# Adjusting biaxial strain in the (001) plane to reach a chosen density in ZrHfN2 (P4/mmm)

The aim of this search is to find the biaxial strain in the (001) plane at which the density of ZrHfN2 (P4/mmm) reaches 10.102 g/cm³, within 0.030 g/cm³. Each setting is checked by a calculation with SevenNet-l3i5 in SevenNet. The available settings are 0, +1, +2 and +3 %, and runs at any other setting are not possible.

The initial run is made at +2 % and returns 10.040 g/cm³. It is known that stretching a crystal usually lowers its density. With the value so far too low, the workflow continues on the side this indicates and calculates +1 %, which yields 10.187 g/cm³. Because the results for the neighbouring settings +1 % and +2 % bracket the target of 10.102 g/cm³ without either lying within the tolerance, no setting is selected. The nearer one is +2 %, which gives 10.040 g/cm³. A straight line through both results meets the target at approximately +1.6 %.